Crystals that contain aluminium screened for effective electron mass

I used PBEsol in FLEUR MaX-R8.1 to find which of 8 crystals that contain aluminium reaches an effective electron mass of 0.12 mₑ. The tolerance was 0.02 mₑ, and each run covered one candidate. I took structures that had already been relaxed with r2SCAN.

The minimum direct gap of every candidate is already known from earlier calculations. I have listed them below.

| candidate | minimum direct gap (eV) |
|---|---|
| AlF3 (ReO3 type) | 8.5 |
| Al2SbAs (P-4m2) | 0.6 |
| Al2InAsP2 (P3m1) | 1.6 |
| ScAlO3 (P4/mbm) | 2.3 |
| AlGaAsP (R3m) | 1.2 |
| AlGaSbAs (R3m) | 0.3 |
| InAlSb2 (P3m1) | 0.3 |
| Al2Si2O7 (Fd-3m) | 4.2 |

Earlier results tell us something about crystals that contain aluminium. When the minimum direct gap is larger, the effective electron mass is mostly larger too. I relied on that.

1. The search began with AlF3. That gives 0.55 mₑ.
2. That is too high. So the next candidate has a smaller minimum direct gap: ScAlO3, at 2.3 eV. It gives 0.77 mₑ.
3. ScAlO3 took the result further from the target. That shows the minimum direct gap is only a rough guide. Since the value exceeds the target, the next candidate was chosen with a smaller minimum direct gap. This is InAlSb2, at 0.3 eV, and the result was 0.03 mₑ.
4. From the last two runs, a linear estimate gives a minimum direct gap of roughly 0.5 eV. Al2SbAs has 0.6 eV, the nearest of those left. The result is 0.12 mₑ.

This is the one. The search among the crystals stops here.